### The thickness of a hydrogen-capped film with (100) faces at which SiSn (Pmma) reaches a target electron affinity

This entry records a search for the thickness of a hydrogen-capped film with (100) faces that brings the electron affinity of SiSn (Pmma) to 3.231 eV, with a tolerance of 0.020 eV. Each run uses PBE+D3(BJ) in VASP 6.6.1. Structural relaxation was carried out separately, with PBE, before these values were calculated. Results can only be obtained for 4.2, 6.3, 8.4 and 10.5 Å.

A first run at 8.4 Å yields 3.517 eV. Too high, but with only one point the direction is unclear. A second run at 4.2 Å gives 3.234 eV. This meets the target within the tolerance, so the search is complete after two runs.